Which of 10 crystals of three elements has an effective hole mass of 2.6 mₑ, within 0.1 mₑ? We answer this one candidate at a time. Each calculation uses PBEsol in CP2K 2026.2. All structures had been relaxed with r2SCAN before this step. Earlier calculations give the minimum direct gap of each candidate. The table lists these values.

```
candidate	minimum direct gap (eV)
TaAlO4 (C2/m)	4.46
Sc4InN5 (Immm)	0.74
ZrCdN2 (P3m1)	1.24
AlGa5N6 (R3)	2.18
SnC3O8 (C2)	2.99
HfCdO3 (C2/m)	2.84
SiP12O20 (I23)	3.44
Cs3AuGe4 (Pmmn)	0.93
Y3NbO7 (Cmcm)	3.00
ZrGeO4 (P2_1/c)	2.45
```

We limit the rule to crystals of three elements. For these, earlier results show that a larger minimum direct gap mostly means a larger effective hole mass. The next candidate is chosen accordingly. HfCdO3 is calculated first. Its effective hole mass is 1.5 mₑ. The result lies below the target. So we move to a larger minimum direct gap. SiP12O20, with 3.44 eV, gives 2.2 mₑ. This is too low. So a crystal with a larger minimum direct gap comes next. That is TaAlO4, with a minimum direct gap of 4.46 eV. It gives 2.6 mₑ. This crystal meets the target of 2.6 mₑ. The search stops here.